Search over share of Al replaced by Hg for a set lattice parameter a in AlCu (C2/m)

HSE06 calculations in the unnamed code are used to find the share of Al replaced by Hg that gives AlCu (C2/m) a lattice parameter a of 12.409 Å. A result within 0.020 Å counts as a match. Runs are available only at 0, 5, 10 and 20 %.

The first calculation is done at 5 %. It gives 12.145 Å.

The result is too low. With only one point, the direction is unknown. A second run at 0 % gives 12.076 Å.

The last two points, joined by a straight line, meet the target at about 24.1 %. The closest setting on offer is 20 %. There the value is 12.398 Å.

The search ends here, after three runs. The result is within the tolerance.